At which pressure does the lattice parameter a of ZrTiO4 (P-4m2) come to 3.430 Å, within 0.004 Å? Calculations with TPSS in VASP answer this. The accessible settings are limited to 0, 5, 10 and 20 GPa.

Run 1 at 0 GPa: 3.509 Å. Status: too high. Because pressure usually shortens the lattice parameters, the search moves to 10 GPa, which yields 3.467 Å. By a linear estimate, the target lies at about 18.8 GPa. Running at the nearest available setting, 20 GPa, gives 3.430 Å. The target of 3.430 Å is met within tolerance, and the search stops here.